**Tuning the basal-plane product of resistivity and mean free path of CuAu (P4/mmm) by strain along [001] under uniaxial stress**

Using PBE in SIESTA 5.4.2, we search for the strain along [001] under uniaxial stress that gives CuAu (P4/mmm) a basal-plane product of resistivity and mean free path of 7.568 ×10⁻¹⁶ Ω m², within 0.070 ×10⁻¹⁶ Ω m². The calculations start from structures that had already been relaxed with PBEsol. The settings available for the runs were -3, -1.5, 0, +1.5 and +3 %, and no others.

The first run, at 0 %, gives 8.007 ×10⁻¹⁶ Ω m². This is too high, but a single point does not show the direction, so we make a second run at +3 %. The result is 8.990 ×10⁻¹⁶ Ω m².

Drawing a straight line through the last two results, we expect the target at about −1.3 %. The nearest setting we can use is −1.5 %. It gives 7.796 ×10⁻¹⁶ Ω m². A straight line through the last two runs reaches the target at about −2.4 %. The nearest available setting is −3 %, which gives 7.575 ×10⁻¹⁶ Ω m². The result is within the tolerance, so the search is complete after four runs in total.

The table below lists all the runs described above, in the order in which they were made.

| strain (%) | basal-plane product of resistivity and mean free path (×10⁻¹⁶ Ω m²) |
|---|---|
| 0 | 8.007 |
| 3 | 8.990 |
| −1.5 | 7.796 |
| −3 | 7.575 |